The question is which of 9 crystals of space group Pmmm that contain oxygen has a lattice parameter c of 7.07 Å, within 0.04 Å. I calculate the lattice parameter c with PW91 in SIESTA, one candidate at a time. For each candidate I already have the mean atomic mass:

```
candidate	mean atomic mass (u)
Hf3GeO8	61.34
Si3GeO8	23.74
V3WO8	38.72
Ti3GeO8	28.69
GeSn3O8	46.40
Ta3WO8	71.22
Nb3WO8	49.21
BaSrZrHfO6	59.07
Ti2VWO8	38.21
```

My choice follows a trend from earlier results for crystals of space group Pmmm that contain oxygen: a higher mean atomic mass mostly means a larger lattice parameter c. The first candidate is Ti3GeO8, with a lattice parameter c of 6.54 Å. Since the result is below the target, I picked a crystal with a higher mean atomic mass: GeSn3O8, at 46.40 u. It gives 6.80 Å. A straight line through the last two results puts the target at a mean atomic mass of about 64.79 u. Of the remaining candidates, Hf3GeO8 comes nearest (61.34 u), and it gives 6.82 Å. The value lies below the target, which points to a higher mean atomic mass. The next candidate is Ta3WO8, with 71.22 u, and it yields 7.05 Å. The result meets the target value 7.07 Å, so this is the crystal I was looking for.